Problem: find the biaxial strain in the (0001) plane for which the maximum zone-centre phonon frequency without LO shift of CsLaS2 (R-3m) equals 226 cm⁻¹ within a tolerance of 1 cm⁻¹. Calculations use PBEsol in Quantum ESPRESSO. Consider only 0, +1, +2 and +3 %, since runs at any other setting are not possible here.

A first calculation at 0 % gives 239 cm⁻¹. The first value is too high, and it was obtained at an end of the range. Only one direction is left. Setting +1 % gives 234 cm⁻¹.

Drawing a straight line through the last two results puts the target near +2.6 %. The closest setting available is +3 %. It gives 226 cm⁻¹. Since this agrees with the target 226 cm⁻¹ within the tolerance, the search stops here.

The runs described above are listed below in the order in which they were made.

| strain (%) | max. phonon at Γ, no LO shift (cm⁻¹) |
|---|---|
| 0 | 239 |
| 1 | 234 |
| 3 | 226 |